Finding a crystal with a set maximum zone-centre phonon frequency without LO shift among crystals that contain phosphorus

The target is a maximum zone-centre phonon frequency without LO shift of 356.5 cm⁻¹, within 10.0 cm⁻¹. The candidates are 10 crystals that contain phosphorus. Each run uses LDA in CP2K 2026.2 on one candidate.

The table shows the volume per atom for each candidate. These values were obtained in earlier calculations.

| candidate | structure | volume per atom (Å³) |
|---|---|---|
| GaInBiP | Pmm2 | 27.42 |
| InBP2 | P-4m2 | 17.25 |
| Ga2CuPSe2 | I-4m2 | 20.63 |
| Mn2P | I4/mcm | 10.21 |
| MoPBr | P-6m2 | 17.64 |
| In2SbP | R-3m | 23.38 |
| In3Sb2P | Imm2 | 30.52 |
| Ga2PN | P3m1 | 15.26 |
| Al4PN3 | P-43m | 12.28 |
| Al4As3P | P-43m | 21.71 |

For crystals that contain phosphorus, earlier results link volume per atom and maximum zone-centre phonon frequency without LO shift. A higher value of one mostly comes with a lower value of the other. The choice of candidates follows this.

A first calculation for Mn2P yields a maximum zone-centre phonon frequency without LO shift of 527.1 cm⁻¹. This is above the target. The next crystal is MoPBr, whose volume per atom of 17.64 Å³ is larger. It gives 354.0 cm⁻¹. The tolerance is met. The search ends after two runs.